The biaxial strain in the (11-20) plane at which TeO3 (R-3c) reaches a target density

We look for the biaxial strain in the (11-20) plane that brings the density of TeO3 (R-3c) to 6.83 g/cm³ within 0.03 g/cm³, using r2SCAN in the unnamed plane-wave code. The set of possible settings consists of -4.5, -3, -1.5 and 0 % and nothing in between.

A first run at -3 % returns 6.65 g/cm³. We know that stretching a crystal usually lowers its density. With the current value too low, this points to -4.5 %, which yields 6.82 g/cm³. That is close enough to the target 6.83 g/cm³, and the search ends. It takes two runs in total.